### Picking a crystal by effective electron mass from among crystals that contain cadmium

Let's find a crystal among 11 crystals that contain cadmium whose effective electron mass is 0.20 mₑ, within 0.01 mₑ. We run VASP 6.6.1 with SCAN on one candidate at a time. We took the structures as relaxed with r2SCAN and did not relax them again.

We start from what earlier calculations tell us about the band gap of each candidate:

```json
[
  {"candidate": "Cd2Sn3O8 (C2/m)", "band gap (eV)": 1.721},
  {"candidate": "CdGeO3 (R-3c)", "band gap (eV)": 1.661},
  {"candidate": "Cd7Te5SeS (Cm)", "band gap (eV)": 0.750},
  {"candidate": "Cd3SeS2 (Cm)", "band gap (eV)": 1.235},
  {"candidate": "CdSnO3 (Cm)", "band gap (eV)": 0.614},
  {"candidate": "ZnCd3Te3Se (R3m)", "band gap (eV)": 0.677},
  {"candidate": "Cd4HgTe4Se (P1)", "band gap (eV)": 0.505},
  {"candidate": "Cd2PbS3 (P-3m1)", "band gap (eV)": 0.876},
  {"candidate": "Al4CdAs4Se (R3m)", "band gap (eV)": 1.883},
  {"candidate": "K4CdAsP (R3m)", "band gap (eV)": 1.034},
  {"candidate": "ZnCdSeS (P3m1)", "band gap (eV)": 1.605}
]
```

Earlier results for crystals that contain cadmium show that those with a larger band gap mostly have a larger effective electron mass, and we use this to guide the choice.

We start with Cd2Sn3O8, and its effective electron mass comes out as 0.23 mₑ. The result exceeds the target. The next choice, ZnCdSeS, has a smaller band gap of 1.605 eV and gives 0.13 mₑ. A straight line through the two latest results crosses the target at a band gap of about 1.686 eV. So we pick CdGeO3, with 1.661 eV, and get 0.20 mₑ. This one works: CdGeO3 gives 0.20 mₑ. That makes three runs altogether.